### Tuning the density of ScTaGe2O6 (Fm-3m) through the pressure

The aim is to find the pressure at which ScTaGe2O6 (Fm-3m) has a density of 5.96 g/cm³, to within 0.01 g/cm³. The runs use MACE-MPA-0 in MACE. Keep in mind that runs are restricted to 0, 1.5, 3 and 4.5 GPa.

The search begins at 4.5 GPa, with a result of 6.01 g/cm³. We are too high at the moment. Since pressure raises the density, 3 GPa is the sensible next step. It comes out at 5.96 g/cm³. That is within the tolerance, so the search stops here.